Among 13 films with (111) faces, a crystal with an ionisation energy of 5.63 eV (tolerance 0.20 eV) is sought. Each candidate is calculated separately with PBEsol in GPAW 26.7.0. The band gap of each candidate, known from earlier calculations, is listed below.

| candidate | crystal structure | film | band gap (eV) |
|---|---|---|---|
| Li2S(111) | antifluorite | 6.6 Å | 3.505 |
| Na2O(111) | antifluorite | 19.2 Å | 1.711 |
| Si(111) | diamond | 9.4 Å, H-capped | 1.006 |
| Ge(111) | diamond | 9.8 Å, H-capped | 0.448 |
| Si4Cl(111) | – | 13 Å, H-capped, Cl at the surface | 0.733 |
| Cu2O(111) | Pn-3m | 7.4 Å | 0.595 |
| SrF2(111) | – | 10 Å, F at the surface | 6.484 |
| CaF2(111) | fluorite | 6.2 Å | 6.699 |
| Cs2SnBr6(111) | Fm-3m | 6.2 Å | 1.784 |
| Ca2OsH6(111) | Fm-3m | 16.5 Å | 2.663 |
| PbF2(111) | fluorite | 3.4 Å | 3.371 |
| Cs2HfCl6(111) | Fm-3m | 17.8 Å | 4.144 |
| Sr3H2F4(111) | – | 10 Å, H at the surface | 4.353 |

In earlier results for films with (111) faces, crystals with a larger band gap mostly also had a higher ionisation energy, and this is used to direct the search.

Starting with Cu2O(111), the calculation yields an ionisation energy of 4.91 eV.

To raise the result, Na2O(111) is chosen, whose band gap is larger (1.711 eV). Its value is 3.10 eV.

Contrary to the guiding assumption, Na2O(111) gives a value further from the target. Band gap alone does not account for the result. Further candidates are calculated. Since the value falls short of the target, the search moves to a larger band gap. Sr3H2F4(111), at 4.353 eV, gives 5.59 eV.

This crystal meets the criterion, which concludes the search.